For GaN (zinc blende), the aim is an in-plane stress of 2.403 GPa, within 0.300 GPa. The question is what biaxial strain in the (001) plane gets there, and CHGNet 0.3.0 calculations in the chgnet package answer it. Runs are possible at -2.4, -1.2, +1.2 and +2.4 %, and at no other settings.

To begin with, a calculation at +1.2 % yields 1.851 GPa. It is well established that more stretching needs more tensile stress. Given that the current value is too low, +2.4 % is the natural next choice, and it yields 3.397 GPa. The two neighbouring settings +1.2 % and +2.4 % straddle the target of 2.403 GPa, but neither result is close enough to count. The smaller miss belongs to +1.2 %, with 1.851 GPa. Joining the two results with a straight line puts the target at about +1.6 %.